To find the pressure that brings the volume per atom of Zr3HfS8 (I-42m) to 19.76 Å³ within 0.02 Å³, runs with PBEsol in the unnamed plane-wave code are made at several settings. Runs could be performed at 0, 0.5, 1 and 1.5 GPa and at no other settings.

To begin with, a run at 0 GPa gives 20.09 Å³. Here the value was too high, and pressure lowers the volume per atom. The next setting chosen on that basis was 1 GPa, giving 19.88 Å³. Drawing a straight line through the last two results puts the target near 1.57 GPa, so the next run is at 1.5 GPa, the closest setting available. It gives 19.77 Å³. The result falls within the tolerance, which concluded the search.